## Search over strain along [001] under uniaxial stress for a prescribed volume per atom of TiSiO4 (Cmmm)

The strain along [001] under uniaxial stress is varied until the volume per atom of TiSiO4 (Cmmm) equals 9.328 Å³ to within 0.005 Å³. Each run is a calculation with PBE in VASP 6.6.1. Runs can be carried out at -1, 0, +1 and +2 % only.

An initial calculation at 0 % yields 9.361 Å³. With the value too high, the relation that stretching a crystal usually gives it more volume determines the side on which to continue. The run at -1 % returns 9.325 Å³. The result matches the target within the tolerance, and the workflow stops after two runs. By interpolation between the runs, exactly 9.328 Å³ corresponds to a setting of approximately -0.92 %.